Among 8 crystals of space group Fddd that contain oxygen, we look for a band gap of 2.0 eV, allowing 0.1 eV. Candidates are calculated one after another with PBE in Quantum ESPRESSO 7.5. The table below lists the volume per atom for every candidate, taken from earlier calculations.

| candidate | volume per atom (Å³) |
|---|---|
| Cr2SiO4 | 11.323 |
| InHO | 12.265 |
| AuHO | 11.592 |
| YHO | 14.220 |
| LaHO | 17.581 |
| Na2SeO4 | 14.646 |
| ScHO | 11.352 |
| Na2SO4 | 13.228 |

Earlier results for crystals of space group Fddd that contain oxygen show that those with a larger volume per atom mostly have a larger band gap, which guides our choice among them.

Starting with AuHO, we obtain a band gap of 0.0 eV. The result is below the target. Next is Na2SeO4, with a larger volume per atom of 14.646 Å³, giving 3.5 eV. By a linear estimate the target lies at a volume per atom of about 13.337 Å³. Na2SO4 (13.228 Å³) is the nearest candidate left and gives 5.0 eV. For Na2SO4, the value went the wrong way despite its volume per atom, which shows that other factors matter too. The search goes on. To bring the value down, the search moves to a smaller volume per atom and takes InHO (12.265 Å³), which gives 2.0 eV. This is the crystal we were after, which completes the search.